### Searching over share of Cd replaced by Hg for a target transverse speed of sound in Cd5Te4Se (I-4)

The task is to find the share of Cd replaced by Hg at which Cd5Te4Se (I-4) has a transverse speed of sound of 1.23 km/s. A result within 0.01 km/s counts. We use PET-MAD-S 1.6 in UPET 0.3.1. Runs are possible at 20, 60, 80 and 100 %, and at no other setting.

We begin with a run at 60 %. It returns 1.35 km/s. Too high. We need a second point to see which way the value moves. At 100 % it is 1.23 km/s. That meets the tolerance. No further runs are needed.